At what pressure does the band gap of Ba2HfTiO6 (P4/mmm) equal 2.295 eV to within 0.008 eV? This is determined by PBE calculations in VASP. Only the settings 0, 3, 6, 9 and 12 GPa can be computed.

Run 1: at 6 GPa, result 2.338 eV. Since the result lies above the target and one run fixes no direction, a further run is made at 9 GPa. It yields 2.378 eV. A straight line through the two most recent runs puts the target at roughly 2.8 GPa. The next run uses 3 GPa, the closest possible setting, and yields 2.295 eV. The tolerance is met, and no further runs are needed. The search took three runs.